Using PET-MAD-S 1.6 in UPET, we calculate the mean nearest-neighbour distance of SiGe (Pmm2) at several values of the biaxial strain in the (001) plane until it reaches 2.398 Å, within 0.002 Å. Calculations are available only at -1.5, 0, +1.5 and +3 %, so the answer has to be chosen from among these settings.

We begin at 0 % and obtain 2.384 Å. We know that stretching a crystal usually moves its atoms apart. With the value so far too low, this tells us to continue with +3 %, and that run yields 2.412 Å. On a straight line through the last two points, the target lies at about +1.5 %. The closest setting we can use is +1.5 %, and there the result is 2.398 Å. The search is finished after three runs, since 2.398 Å at +1.5 % meets the target of 2.398 Å.